Using rev-vdW-DF2 in VASP, we go through 9 crystals that contain sulfur one by one, looking for a density of states near the Fermi level of 0.65 states/eV per atom within 0.02 states/eV per atom. We took structures that had already been relaxed with r2SCAN+D3(BJ). For every candidate, the mean atomic mass is known in advance. Here they are:

| candidate | mean atomic mass (u) |
|---|---|
| Ti3SeS5 (R3) | 43 |
| TiSnSe3S (P3m1) | 73 |
| HfWS4 (P-6m2) | 82 |
| NbWS4 (P-6m2) | 67 |
| Nb3SeS5 (R3) | 58 |
| ReWS4 (P-6m2) | 83 |
| ReMoSeS3 (Pm) | 76 |
| ReTeS (R3m) | 115 |
| SnTeS (R3m) | 93 |

To pick the next candidate, it helps that in earlier results for crystals that contain sulfur, those with a higher mean atomic mass mostly had a higher density of states near the Fermi level. To start, we calculate ReTeS and get 0.78 states/eV per atom. Being too high, this points towards a lower mean atomic mass. The candidate ReWS4, with a mean atomic mass of 83 u, gives 0.61 states/eV per atom. Drawing a straight line through the last two points, the target should sit at a mean atomic mass near 91 u. The closest remaining candidate is SnTeS at 93 u, which gives 0.64 states/eV per atom. That matches the target of 0.65 states/eV per atom, and the search ends after three runs.